Calculations with PET-OMat-S in UPET 0.3.1 determine the pressure that brings the minimum optical phonon frequency of AlGa3 (I4/mmm) to 109 cm⁻¹ within 3 cm⁻¹. Runs are possible only at 0, 4, 8 and 16 GPa.

Run 1 at 0 GPa: 53 cm⁻¹.

8 GPa is tried next, as the first run, made at the outermost setting, came out too low and left settings on one side only. Result: 95 cm⁻¹.

Correct direction but too small a step. Run at 16 GPa gives 107 cm⁻¹.

That matches 109 cm⁻¹ within tolerance, and the search stops here, after three runs.